The question is which strain along [010] under uniaxial stress gives TiNbW2O8 (Pmmm) a density of 7.83 g/cm³, within a tolerance of 0.01 g/cm³. Each step is a calculation with r2SCAN, carried out in VASP 6.6.1. Because runs can only be performed at 0, +1, +2 and +3 %, the question comes down to choosing among these settings.

At 0 %, the opening run comes out at 7.88 g/cm³.

So far the result is too high. Physics offers a guide here: stretching a crystal usually lowers its density. Following that hint, the next run uses +2 % and yields 7.79 g/cm³.

A linear estimate from the last two runs points to roughly +1.1 %, so the next run uses the nearest available setting, +1 %, and yields 7.83 g/cm³.

That falls inside the tolerance, which brings the search to a close.

Here is the full set of runs, in the order in which they were performed.

| strain (%) | density (g/cm³) |
|---|---|
| 0 | 7.88 |
| 2 | 7.79 |
| 1 | 7.83 |